Problem: which of 9 crystals of space group P6_3/mmc has a bulk modulus of 45.11 GPa, within 4.00 GPa? I calculate the bulk modulus with LDA in CP2K, one candidate at a time.

For each candidate I already know the volume per atom from earlier calculations:

| candidate | volume per atom (Å³) |
|---|---|
| Sn | 32.93 |
| MoSe2 | 19.68 |
| InSe | 28.45 |
| Ni2Sn | 13.03 |
| InTe | 34.50 |
| BN | 8.78 |
| CsHgSb | 37.86 |
| InS | 25.18 |
| TlBiS2 | 25.46 |

Earlier results for crystals of space group P6_3/mmc show that those with a larger volume per atom mostly have a lower bulk modulus. I use this to choose the next candidate.

I begin with Ni2Sn and get a bulk modulus of 188.16 GPa. To bring the value down I need a larger volume per atom, so I calculate CsHgSb (37.86 Å³) and find 27.37 GPa. Linear estimate: a volume per atom of about 35.12 Å³. Among the remaining crystals InTe is closest, with 34.50 Å³, and I find 24.41 GPa. The result for InTe moved away from the target, against the rule of thumb. So the volume per atom is not all that counts, and I continue the search. To bring the value up I need a smaller volume per atom, so I calculate Sn (32.93 Å³) and find 46.03 GPa. The result is within the tolerance, so this is the crystal I wanted.